We have 15 crystals that contain gallium. We want one with a minimum direct gap of 2.998 eV, give or take 0.100 eV. Each candidate is calculated in turn, using LDA in CP2K. Before these calculations, each structure was relaxed with PBEsol.

To guide the choice, we use the mean atomic mass. It is known for all candidates, as listed below.

| candidate | structure | mean atomic mass (u) |
|---|---|---|
| AlGa3As3P | R3m | 61.5 |
| Ga5As2P3 | R3m | 59.1 |
| Al2GaP3 | P3m1 | 36.1 |
| ScAlGa2N4 | Pm | 33.4 |
| Al2GaBSb2As2 | Cm | 66.0 |
| AlGaO3 | R-3c | 28.9 |
| Al7GaP8 | R3m | 31.6 |
| Sc3GaInN5 | I4mm | 38.9 |
| ZnGa4CdO8 | F-43m | 41.8 |
| YGaN2 | I4_1/amd | 46.7 |
| MgGa4CdO8 | F-43m | 38.8 |
| GaP | zinc blende | 50.3 |
| AlGaCu2O4 | P-3m1 | 36.0 |
| Al2Ga2AsP3 | Pm | 45.2 |
| Y3AlGaN5 | Cm | 43.3 |

For crystals that contain gallium, past results show a trend. When the mean atomic mass is higher, the minimum direct gap is mostly smaller. We let this guide the search.

Candidate one is MgGa4CdO8, with a result of 2.247 eV. To bring the value up, the next candidate has a lower mean atomic mass: AlGaO3 (28.9 u). The result is 2.953 eV. We have found the crystal we were looking for. The search is over.